Target: a Young's modulus of 66.2 GPa, within 1.0 GPa. Candidates: 10 crystals that contain barium. Method: PET-OMAD-S in UPET 0.3.1, one calculation at a time.

Earlier calculations give the mean nearest-neighbour distance of each candidate:

<table>
<tr><th>candidate</th><th>structure</th><th>mean nearest-neighbour distance (Å)</th></tr>
<tr><td>BaGaSnH</td><td>P3m1</td><td>2.2031</td></tr>
<tr><td>BaTiAg2Sb4</td><td>P4mm</td><td>2.9327</td></tr>
<tr><td>BaZrSe3</td><td>Pnma</td><td>2.7627</td></tr>
<tr><td>Ba3SrTe4</td><td>Pm-3m</td><td>3.4355</td></tr>
<tr><td>RbBa2PCl2</td><td>P-6m2</td><td>3.2071</td></tr>
<tr><td>Ba3GeSe4</td><td>P4/mmm</td><td>3.0387</td></tr>
<tr><td>BaSi2</td><td>P6/mmm</td><td>2.7342</td></tr>
<tr><td>BaMgAl3</td><td>I-4m2</td><td>2.8737</td></tr>
<tr><td>BaCaAu2Si2</td><td>Pmm2</td><td>2.7212</td></tr>
<tr><td>Ba2PI</td><td>R-3m</td><td>3.2890</td></tr>
</table>

Among crystals that contain barium, earlier results link the two properties. When the mean nearest-neighbour distance is larger, the Young's modulus is mostly lower. The choice follows this.

First candidate: Ba3GeSe4, giving 54.4 GPa. The value falls short. The choice moves to a smaller mean nearest-neighbour distance: BaZrSe3, at 2.7627 Å. It gives 65.7 GPa. This crystal matches the target 66.2 GPa. The search stops after two runs.